# Biaxial strain in the (10-10) plane required for a given minimum direct gap of YGa2InO6 (R3)

The target is a minimum direct gap of 3.49 eV ± 0.02 eV for YGa2InO6 (R3). The biaxial strain in the (10-10) plane is varied, and each setting is evaluated with HSE06@PBE in GPAW 26.7.0. The crystal structures used here had previously been relaxed with PBE. Only the settings 0, +1, +2 and +3 % can be used for the runs.

The first setting tested was 0 %, giving 3.85 eV. A value that was too high was obtained with the first run, which used an extreme setting. Settings on one side only are left to be tried. +2 % was run next and yielded 3.61 eV. Joining the last two results by a straight line puts the target at roughly +3.0 %. At +3 %, the nearest available setting, the result was 3.48 eV. With this result inside the tolerance, the search was concluded after three runs.